13 crystals that contain iodine are candidates. Target band gap: 3.080 eV, within 0.200 eV. Each is calculated in turn with WC in GPAW 26.7.0. The input structures are r2SCAN relaxed structures. The candidates, with mean atomic mass as already known:

| candidate | structure | mean atomic mass (u) |
|---|---|---|
| CsPbI3 | P4/mbm | 144.2 |
| Pd2Sb2PI | P2_1 | 102.4 |
| NaIO3 | P6_3 | 39.6 |
| KIO3 | P6_3 | 42.8 |
| K2SnI6 | Fm-3m | 106.5 |
| Sr2IBr3 | P-6m2 | 90.3 |
| Ba2HI2F | P-4m2 | 91.4 |
| Sr2IBr2Cl | P3m1 | 82.9 |
| CsPbI3 | Pnma | 144.2 |
| CsGeI2Br | P4/mmm | 107.8 |
| Cs2PtI6 | Fm-3m | 135.8 |
| CsPbI2Br | P4/mmm | 134.8 |
| Cs2HfI3Br3 | R3m | 118.3 |

Earlier results for crystals that contain iodine show that those with a higher mean atomic mass mostly have a smaller band gap. This guides the choice.

Beginning with CsPbI3 (P4/mbm), the result is 1.384 eV. That is too low, so the next candidate has a lower mean atomic mass: CsGeI2Br, with 107.8 u. It gives 0.444 eV. Contrary to the guide, CsGeI2Br is further off. Mean atomic mass alone does not set the result. Continuing. As that fell short of the target, KIO3 followed, a crystal with a lower mean atomic mass (42.8 u), and it gave 4.445 eV. This is too high, so a crystal with a higher mean atomic mass is taken next: Sr2IBr3, whose mean atomic mass is 90.3 u. It gives 3.076 eV. This is the crystal sought, found after four runs.